# Young's modulus of crystals that contain indium and selection of a candidate

Among 13 crystals that contain indium, a crystal with a Young's modulus of 86.7 GPa ± 10.0 GPa is sought. Candidates are calculated one after another using Quantum ESPRESSO 7.5 at the PBE level.

The following values of mean nearest-neighbour distance were taken from earlier calculations on the candidates.

| candidate | mean nearest-neighbour distance (Å) |
|---|---|
| Al3InSb4 (P-43m) | 2.72 |
| K2InAgCl6 (Fm-3m) | 2.80 |
| InB3N4 (P-43m) | 1.72 |
| InBiN2 (R-3m) | 2.44 |
| GaInO3 (P6_3/mmc) | 2.01 |
| AlInAs2 (P-4m2) | 2.54 |
| AlGaInSb3 (P3m1) | 2.72 |
| YSc2In2N5 (Immm) | 2.29 |
| YScInN3 (P3m1) | 2.33 |
| Sc2AlInN4 (Cmmm) | 2.18 |
| ScInO3 (R3c) | 2.09 |
| Y2GaInN4 (P-42m) | 2.11 |
| GaInP2 (P3m1) | 2.44 |

Among crystals that contain indium, a larger mean nearest-neighbour distance has mostly been found together with a lower Young's modulus in earlier results, and the search is guided accordingly.

ScInO3 was calculated first and yielded 178.8 GPa. Since the value was above the target, YScInN3 was tried next, with a larger mean nearest-neighbour distance of 2.33 Å. The result was 240.9 GPa. This step, with YScInN3, went the wrong way despite the rule of thumb, and the mean nearest-neighbour distance alone clearly does not settle the matter. The search is continued. To bring the value down, the search moved to a larger mean nearest-neighbour distance: K2InAgCl6, with 2.80 Å, gave 18.2 GPa. Being below the target, the result points to a smaller mean nearest-neighbour distance. For Al3InSb4 (mean nearest-neighbour distance 2.72 Å), the calculation gave 66.5 GPa. As the last result is too low, AlInAs2, with a smaller mean nearest-neighbour distance (2.54 Å), was calculated next and gave 80.0 GPa. The search concludes with AlInAs2, for which 80.0 GPa is obtained, within tolerance of the target.